The task is to find the pressure at which HfSn3SeS7 (P3m1) has a density of 5.813 g/cm³, to within 0.030 g/cm³, using calculations with SevenNet-0+D3(BJ) in SevenNet. The calculations in this exercise can only be run at the following settings: 0, 1.5, 3, 4.5 and 6 GPa.

Our first run is at 0 GPa, and it comes out at 5.173 g/cm³. Since the value is too low and pressure raises the density, there is no need to test settings on the other side. The next run, at 1.5 GPa, produces 5.427 g/cm³. That moved us towards the target without reaching it, so the next run is further on, at 4.5 GPa. It gives 5.710 g/cm³. If we draw a straight line through the two most recent results, it meets the target near 5.6 GPa. We therefore run at 6 GPa, the closest setting we can use, and get 5.812 g/cm³. That is close enough to the target of 5.813 g/cm³, and the search stops after four runs.